Target: a density of 1.988 g/cm³ for K3NaCrCl6 (R-3m), within 0.040 g/cm³, set by pressure. Runs use MACE-MPA-0 in MACE. Runs can be performed at 0, 2, 4 and 8 GPa and at no other setting.

At 4 GPa, the first result is 2.466 g/cm³.

The value so far is too high. Since pressure raises the density, the next setting is 2 GPa, which gives 2.257 g/cm³.

A straight line through the last two runs reaches the target at about -0.6 GPa. The nearest available setting, 0 GPa, gives 2.006 g/cm³.

The target 1.988 g/cm³ is met within the tolerance, which ends the search after three runs.